Search over pressure for a target effective hole mass of YGe2SbTe5 (P3m1)

Calculations (rev-vdW-DF2, VASP 6.6.1) are used to find at which pressure the effective hole mass of YGe2SbTe5 (P3m1) equals 0.120 mₑ, to within 0.005 mₑ. Only the settings 0, 1, 2 and 4 GPa are available for calculation.

At 0 GPa, 0.169 mₑ is obtained. 2 GPa was chosen next, because the first run, made at one end of the range, had given a value that was too high and left settings on only one side. It gave 0.108 mₑ. The results at 0 GPa and 2 GPa bracket the target. 1 GPa, between them, gives 0.134 mₑ. No setting meets the tolerance. The target of 0.120 mₑ lies between the results for 1 GPa and 2 GPa, which are neighbouring settings, but neither result is close enough. The closest is 2 GPa, with 0.108 mₑ. A straight line between the two results reaches the target at about 1.5 GPa.